This section determines the strain along [001] under uniaxial stress at which the maximum zone-centre phonon frequency without LO shift of MgO2 (Pa-3) reaches 921 cm⁻¹, within 1 cm⁻¹, using AM05 calculations in VASP 6.6.1. Calculations are available only at the settings -3, -1.5, 0, +1.5 and +3 %.

Starting at +3 %, the calculation returns 906 cm⁻¹.

The value from the first run, made at the end of the available range, is too low. The search accordingly moves to the settings that remain on one side, beginning with 0 %, which gives 914 cm⁻¹.

Following a straight line through the two latest results leads to about -2.6 %. The nearest setting, -3 %, produces 921 cm⁻¹.

This satisfies the tolerance, which concludes the search.